Search among crystals that contain zinc for a given effective hole mass

Which of 10 crystals that contain zinc has an effective hole mass of 0.38 mₑ, within 0.05 mₑ? The effective hole mass is calculated with PBE in VASP 6.6.1, one candidate at a time. From earlier calculations, the band gap is available for every candidate. These values are tabulated below.

| candidate | structure | band gap (eV) |
|---|---|---|
| Zn2CdSe3 | P3m1 | 0.7 |
| MgZn5Pb2Te8 | P3m1 | 0.9 |
| MgZn2GeO4 | P3m1 | 1.0 |
| ZnTe | P6_3mc | 1.1 |
| MgZn3S4 | Pmm2 | 2.3 |
| V2Zn3O8 | Cmce | 2.7 |
| Zn3Te2Se | Cmc2_1 | 1.0 |
| Li4Zn3CdAs4 | P-43m | 0.3 |
| CdZnS2 | Ima2 | 1.3 |
| Zn3Be2Te3SeS | Pm | 0.6 |

For crystals that contain zinc, a larger band gap has mostly been found together with a larger effective hole mass in earlier results. The next candidate was selected on this basis.

Starting with MgZn3S4, an effective hole mass of 0.44 mₑ is obtained. This is too high, so a crystal with a smaller band gap is taken next: CdZnS2, with 1.3 eV. It gives 0.36 mₑ. This crystal is the one sought, and the search ends here.